For Mg2Si (antifluorite), we search for the pressure that yields a melting point of 1371 K, allowing a deviation of 3 K. Each trial is a calculation with r2SCAN in VASP. Melting points come from a machine-learned potential, with a correction to r2SCAN. A run is possible at each of 0, 1.5, 3 and 4.5 GPa, and these are the only settings we can use.

Starting at 0 GPa, we obtain 1423 K. An extreme setting was used for the first run, and the value it produced is too high. This leaves settings on one side only, and the natural next step is 3 GPa. That run gives 1414 K. The previous step moved toward the target without reaching it. We therefore continue to 4.5 GPa, where the result is 1372 K. Since this is within the tolerance, no further runs are needed, and the search ends after three runs.